# A search among crystals that contain yttrium for a given band gap

Calculations with HSE06 in VASP are made one candidate at a time to find which of 14 crystals that contain yttrium has a band gap of 1.8 eV, within 0.2 eV.

The table lists the formation energy of the candidates, as obtained in earlier calculations.

| candidate | formation energy (eV/atom) |
|---|---|
| Y3Sc2InN6 (C2/m) | -1.56 |
| LiYRhSb (F-43m) | -1.06 |
| Y2CuAgO4 (P-3m1) | -2.51 |
| YSc2InN4 (P4mm) | -1.43 |
| YAlIn2N4 (Cmmm) | -0.58 |
| LaLu3Y2O9 (Cm) | -3.65 |
| YSc2InN4 (P2/m) | -1.44 |
| LaYAl2O6 (P4/mmm) | -3.44 |
| LaYGa2O6 (R32) | -2.83 |
| YAlO3 (cubic perovskite) | -3.40 |
| YScAlInN4 (P2/m) | -1.16 |
| YAl2Cu3O6 (C2/m) | -2.26 |
| Ca2YRuO6 (C2/m) | -2.58 |
| LaYSi2O7 (C2/c) | -3.39 |

In earlier results for crystals that contain yttrium, the band gap is mostly smaller when the formation energy is higher. This relation is used to select the next candidate. The first candidate is LaYGa2O6, with a calculated band gap of 5.7 eV. The result is too high. The next candidate, YAlIn2N4, has a higher formation energy (-0.58 eV/atom) and gives 1.5 eV. Linear estimation from the last two results places the target near a formation energy of -0.74 eV/atom. The closest remaining candidate is LiYRhSb, at -1.06 eV/atom, which gives 1.1 eV. Against the rule of thumb, LiYRhSb moved the result away from the target. The formation energy is therefore not the only factor, and the search goes on. With the result too low, the search turns to a lower formation energy. YSc2InN4 (P4mm), with -1.43 eV/atom, gives 1.4 eV. From a straight line through the last two results, the target corresponds to a formation energy of about -1.92 eV/atom. The nearest candidate left is YAl2Cu3O6, with -2.26 eV/atom. It gives 3.4 eV. The linear estimate from the last two results is a formation energy of about -1.60 eV/atom. Y3Sc2InN6, with -1.56 eV/atom, is the nearest remaining candidate. Its result is 1.7 eV. The result agrees with the target of 1.8 eV within the tolerance. The search ends with this crystal.